### Searching crystals of two elements for a wanted elastic constant C11

The goal is to find, among 9 crystals of two elements, one with an elastic constant C11 of 189.73 GPa to within 20.00 GPa. We compute the elastic constant C11 candidate by candidate, using r2SCAN+rVV10 in VASP. Earlier calculations have the mean nearest-neighbour distance for all the candidates, listed below.

```
candidate	mean nearest-neighbour distance (Å)
TiC (rock salt)	2.1625
SnO2 (Pa-3)	2.0824
Hg2Sn (antifluorite)	2.9974
SnSe2 (CdI2 type)	2.7129
Nb3Pt (Pm-3n)	2.6685
GeH (P-3m1)	1.5354
PbSe (P6_3mc)	2.8048
ZrO2 (fluorite)	2.2005
HgS (zinc blende)	2.5592
```

Earlier results for crystals of two elements show that those with a larger mean nearest-neighbour distance mostly have a lower elastic constant C11, so we use that to choose.

Our first calculation is for Hg2Sn, which comes to 48.17 GPa. Below the target. Next is SnSe2, whose mean nearest-neighbour distance is smaller at 2.7129 Å, giving 112.33 GPa. A linear estimate from the last two results suggests a mean nearest-neighbour distance of roughly 2.3697 Å. The nearest remaining candidate is ZrO2, with 2.2005 Å, and it gives 563.73 GPa. Drawing a straight line through these two points, the target falls near a mean nearest-neighbour distance of 2.6250 Å. Closest among the remaining crystals is Nb3Pt (2.6685 Å), which gives 413.04 GPa. So this is where the search ends up after four runs. From the results so far and the rule we used to steer it, the crystal we want should have a mean nearest-neighbour distance between 2.6685 Å and 2.7129 Å, with 189.73 GPa as the goal. None of the candidates we haven't tried yet falls inside that range. The closest result was for SnSe2, at 112.33 GPa.